Finding the pressure at which Si5C7 (Amm2) reaches a target lattice parameter a

Calculations with r2SCAN+rVV10 in VASP are used to find the pressure that brings the lattice parameter a of Si5C7 (Amm2) to 6.77 Å, within 0.02 Å. Calculations can be done at 0, 0.5, 1 and 1.5 GPa and at no other setting.

At 0 GPa, the first run gives 6.82 Å. It is known that pressure usually shortens the lattice parameters. With the current value too high, the search continues at 1 GPa, which yields 6.60 Å.

Since the target falls between the results at 0 GPa and 1 GPa, a run at 0.5 GPa, which lies between the two, comes next and gives 6.70 Å. No available setting meets the target. The target of 6.77 Å falls between the results of the neighbours 0 GPa and 0.5 GPa, neither of which is close enough, and the nearer one is 0 GPa at 6.82 Å. Linear interpolation places the target at about 0.21 GPa.